The question considered is which biaxial strain in the (001) plane brings the band gap of ZrO2 (P2_1/c) to 3.430 eV, with a tolerance of 0.020 eV. It is answered by LDA calculations in CP2K. The crystal structures were relaxed beforehand with PBEsol. The search is restricted to the computed settings, namely -3, -1.5, 0, +1.5 and +3 %.

The search begins at 0 %, where the result is 3.460 eV. The result lies above the target. To establish the direction, a second calculation is performed at +3 %, which yields 3.373 eV.

A straight line through the last two runs reaches the target at about +1.0 %. The nearest available setting is +1.5 %, which gives 3.420 eV. The search is complete. The setting +1.5 % gives 3.420 eV, within the tolerance.